Tuning the minimum direct gap of LiCoO2 (R-3m) by varying the pressure

The aim of this part was to find the pressure at which the minimum direct gap of LiCoO2 (R-3m) reached 1.13 eV, within 0.01 eV. To answer this, calculations were run with PBE in GPAW. Because runs were possible at 0, 5, 10 and 15 GPa only, the search was restricted to this set of settings.

At 0 GPa, the first calculation gave 1.06 eV.

The value from the first run was too low, and that run had been made at one end of the range of settings. This left only settings on one side, and of these 5 GPa was run next, giving 1.10 eV.

A linear estimate based on the last two runs gave about 8.7 GPa. The run at the nearest available setting, 10 GPa, gave 1.13 eV.

As this was close enough to 1.13 eV, the search was finished.

Every calculation mentioned so far is shown in the table below, listed in the order in which it was run.

```json
[
  {"pressure (GPa)": 0, "minimum direct gap (eV)": 1.06},
  {"pressure (GPa)": 5, "minimum direct gap (eV)": 1.10},
  {"pressure (GPa)": 10, "minimum direct gap (eV)": 1.13}
]
```